Pressure required for a given volume per atom in AlB2 (P6/mmm)

The aim is the pressure giving AlB2 (P6/mmm) a volume per atom of 8.29 Å³, within 0.02 Å³, found by PBEsol calculations in the unnamed plane-wave code. The computed data cover only the settings -2, -1, 0, 0.3, 0.7, 1.5, 3, 5, 7.5 and 10 GPa.

A first calculation at 0 GPa yields 8.47 Å³. With the current value too high, the search moves to 3 GPa, because pressure lowers the volume per atom. This setting gives 8.34 Å³. By a straight line through the two latest runs, the target lies at about 4.15 GPa, so 5 GPa is next, giving 8.25 Å³. No available setting reaches the target of 8.29 Å³. The neighbouring settings 3 GPa and 5 GPa give results on either side of it, but neither lies within the tolerance. The closest is 5 GPa, with 8.25 Å³, and a straight line between the two results reaches the target at about 4.11 GPa.